# Finding a crystal with a set effective electron mass among crystals of space group P3m1

We have 8 crystals of space group P3m1 and want one with an effective electron mass of 0.402 mₑ, allowing 0.010 mₑ. Calculations with PBE in CP2K 2026.2 are made for one candidate at a time. For each candidate, the table lists the minimum direct gap from earlier calculations.

| candidate | minimum direct gap (eV) |
|---|---|
| AlGa4InN6 | 0.96 |
| CdPbS2 | 1.85 |
| MgCd7Se8 | 0.63 |
| In2Ag4BrCl5 | 1.44 |
| ZrHfSnO6 | 3.02 |
| B3SbAsP | 1.42 |
| Ba2TeO | 1.25 |
| Al3Sb2As | 0.35 |

We let earlier results for crystals of space group P3m1 guide the choice. In those, a larger minimum direct gap mostly came with a larger effective electron mass.

The first candidate is ZrHfSnO6, and its effective electron mass comes out as 0.693 mₑ. The result is above the target. We therefore try In2Ag4BrCl5, with a smaller minimum direct gap of 1.44 eV, and obtain 0.395 mₑ. That is close enough to the target of 0.402 mₑ, so this crystal is our answer.